**The effective electron mass across crystals that contain magnesium and the crystal closest to a target**

The task: find, among 14 crystals that contain magnesium, a crystal whose effective electron mass is 0.589 mₑ within 0.010 mₑ. We run PBE in Quantum ESPRESSO, one candidate at a time. For each candidate, the band gap is already known from earlier calculations, as listed here.

```
candidate          band gap (eV)
MgZn2HgSe4 (Pmm2)          0.625
Mg2Zn3O5 (R-3m)            1.689
MgZnSnO4 (Pmma)            1.282
MgZn5O6 (Cm)               1.106
MgH4BrClO2 (Cm)            4.410
MgHfSi2O7 (C2)             4.958
MgHfIn6O12 (C2)            1.109
MgF2 (fluorite)            6.167
MgSe (rock salt)           1.759
Mg2HfGeO6 (R3)             3.810
MgZn5O6 (R3)               1.160
Mg3ZnSe4 (P-43m)           2.078
MgZn3Cd2O6 (P31m)          0.687
MgCd3S4 (P-4m2)            1.441
```

For crystals that contain magnesium, earlier results point to a pattern: when the band gap is larger, the effective electron mass is mostly larger as well. We choose candidates with that in mind.

First up is MgHfIn6O12, which gives 0.246 mₑ.

Since that is too low, we choose MgHfSi2O7, with a larger band gap of 4.958 eV, and obtain 0.590 mₑ.

This is the crystal we were after, found after two runs.